Calculations with PBE in VASP are used to find the biaxial strain in the (0001) plane at which the density of TaCuS2 (P6_3mc) comes to 8.095 g/cm³, within 0.030 g/cm³. Runs are possible at -3, -1.5, 0, +1.5 and +3 % and at no other settings.

A first run was made at 0 %, giving 7.787 g/cm³.
With the value so far being too low, the search is moved towards -3 %, because stretching a crystal usually lowers its density. This run gives 8.092 g/cm³.
The value is accepted, since it falls within the tolerance of the target. The search ends after two runs.